Find the share of Se replaced by Te at which ZrSnSe2S2 (single layer) has a lattice parameter b of 6.629 Å, within 0.004 Å. The runs use PBEsol in GPAW. The search is restricted to 0, 25, 50, 75 and 100 %, since no other settings can be run.

Run 1, at 75 %, gives 6.744 Å. The value is above the target, but one point gives no direction. A second run at 25 % gives 6.623 Å. The results at 25 % and 75 % bracket the target. The next run is at 50 %, in between, and gives 6.632 Å. This matches 6.629 Å within the tolerance, which ends the search. By interpolating between runs, the value 6.629 Å itself falls at about 41.7 %.